Calculations with PBEsol in VASP are used to track down the biaxial strain in its plane at which the band gap of Sn2SeS3 (single layer) comes to 1.098 eV, allowing a margin of 0.007 eV. Because runs can only be performed at 0, +1, +2 and +3 %, the question comes down to choosing among these settings.

The search begins at 0 %, where the result is 1.043 eV. Since the opening run was already at an extreme setting and fell short, the search could only move in one direction from there. It turned next to +1 %, which yields 1.084 eV. The last step went the right way but not far enough, so the next run goes further, to +3 %. It gives 1.147 eV. As the target sits between the results at +1 % and +3 %, the setting +2 % in between is tried next. The result is 1.118 eV. No available setting delivers the target of 1.098 eV within the tolerance. It lies between the results of the neighbouring settings +1 % and +2 %, of which +1 % is closer at 1.084 eV. Drawing a straight line between those two results suggests the target would be met at around +1.4 %.